# Sn (diamond): adjusting biaxial strain in the (001) plane to reach a chosen density

At which biaxial strain in the (001) plane does Sn (diamond) have a density of 5.736 g/cm³, within 0.005 g/cm³? We answer this question with PBEsol calculations in GPAW. Only the settings -1, -0.5, 0, +0.5 and +1 % are open to us for calculations.

The first run, at 0 %, gives 5.683 g/cm³. The current value is too low, and stretching a crystal usually lowers its density. The next setting is therefore -1 %. It returns 5.738 g/cm³. The search stops here, with two runs in total, because this value matches 5.736 g/cm³ closely enough.